## Searching films with (111) faces for a given electron affinity

Among 8 films with (111) faces, one is sought whose electron affinity is 3.673 eV, within 0.100 eV. Each candidate is calculated in turn, using HSE06@PBE in GPAW. These calculations start from structures relaxed with LDA.

The following table collects known values. It lists the band gap of each candidate, as found in earlier calculations.

<table>
<tr><th>candidate</th><th>crystal structure</th><th>film</th><th>band gap (eV)</th></tr>
<tr><td>Cs2TeCl6(111)</td><td>Fm-3m</td><td>17.4 Å</td><td>3.2</td></tr>
<tr><td>K2S(111)</td><td>antifluorite</td><td>12.5 Å</td><td>3.1</td></tr>
<tr><td>Ag2O(111)</td><td>–</td><td>8 Å, O at the surface</td><td>1.5</td></tr>
<tr><td>Ag6SeO2(111)</td><td>–</td><td>8 Å, Se at the surface</td><td>2.0</td></tr>
<tr><td>CaF2(111)</td><td>fluorite</td><td>9.2 Å</td><td>8.9</td></tr>
<tr><td>K2Se(111)</td><td>antifluorite</td><td>12.9 Å</td><td>2.9</td></tr>
<tr><td>Cs2GeCl6(111)</td><td>Fm-3m</td><td>5.7 Å</td><td>3.8</td></tr>
<tr><td>Ag6SO2(111)</td><td>–</td><td>8 Å, S at the surface</td><td>2.1</td></tr>
</table>

Earlier results for films with (111) faces show that those with a larger band gap mostly have a smaller electron affinity. This guides the choice.

The search begins with CaF2(111), which gives 0.993 eV.

The result is too low. The next candidate is Cs2GeCl6(111), with a smaller band gap of 3.8 eV. It gives 3.721 eV.

This crystal fits. Two runs were made in all.